**Locating the share of Os replaced by Ru at which AlOs (CsCl type) reaches a set lattice parameter a**

The question for AlOs (CsCl type) is which share of Os replaced by Ru gives a lattice parameter a of 2.9766 Å within 0.0009 Å. Runs with PBEsol in VASP settle it. Only the settings 0, 25, 50, 75 and 100 % can be computed, and the search is restricted to them.

At 75 %, the first result is 2.9817 Å. The first value is too high, and one point gives no direction. The run at 25 % returns 2.9908 Å. Reversing direction, the run at 100 % returns 2.9765 Å. The result is close enough to 2.9766 Å, and no further runs are needed. Exactly 2.9766 Å would occur at about 99.5 %, interpolated between the runs.